## Finding the strain along the line at right angles to a shortest lattice vector under uniaxial stress that gives GeSnBi4Te8 (single layer) a chosen band gap

We seek the strain along the line at right angles to a shortest lattice vector under uniaxial stress at which GeSnBi4Te8 (single layer) has a band gap of 0.630 eV, within 0.008 eV. The calculations use PBE in GPAW. We can run the calculation at 0, +0.75, +1.5 and +3 %, and at no other setting.

At 0 %, the first run yields 0.661 eV. An extreme setting was tried first. The value there is too high. Only one direction is left open. Setting +1.5 % is run next. It yields 0.590 eV. Draw a straight line through the last two points. It meets the target near +0.65 %. At +0.75 %, the closest setting, we get 0.627 eV. This matches the target of 0.630 eV within the tolerance. The search ends after three runs.